Finding the pressure that gives ZrNbPb2O6 (P4/mmm) a target lattice parameter c

This entry searches for the pressure at which ZrNbPb2O6 (P4/mmm) has a lattice parameter c of 3.9973 Å, within 0.0040 Å. All runs use LDA in SIESTA. Runs are available only at 0, 4, 8 and 12 GPa.

Starting at 0 GPa gives 4.0710 Å.

The value so far is too high. Since pressure usually shortens the lattice parameters, the next setting is 4 GPa. It gives 4.0445 Å.

A straight line through the last two runs reaches the target at about 11.1 GPa. The nearest setting available is 12 GPa. It gives 3.9961 Å.

This is within the tolerance. The search ends.

The runs above are collected in the following table, oldest first.

| pressure (GPa) | c (Å) |
|---|---|
| 0 | 4.0710 |
| 4 | 4.0445 |
| 12 | 3.9961 |